The question addressed here is what biaxial strain in the (001) plane gives BaSn2PbO6 (I-42m) an in-plane stress of 3.279 GPa, to within 0.700 GPa. Each step is a calculation with SevenNet-0, carried out in SevenNet 0.13.0. The available settings are limited to -3, -1.5, +1.5 and +3 %.

The first run, at -1.5 %, gives -3.912 GPa. It is known that more stretching needs more tensile stress. As the value at this point was too low, +1.5 % was chosen next and returned 3.670 GPa. As this is close enough to the target of 3.279 GPa, no further runs were needed.